At which strain along [0001] under uniaxial stress does the minimum direct gap of SiC (P3m1) come to 2.97 eV, within 0.01 eV? This is answered by PBEsol calculations carried out in GPAW 26.7.0. Calculations can be carried out only at 0, +1.5, +3 and +4.5 %.

The calculation at 0 % yields 2.99 eV. The opening run at the outermost setting gave too high a value. The search was accordingly continued on the only side left, with +3 %, for which 2.94 eV was obtained. The linear estimate based on the last two runs is +1.2 %. Taking the nearest available setting, +1.5 %, yields 2.97 eV. Since the target is reached within the tolerance, the search is complete.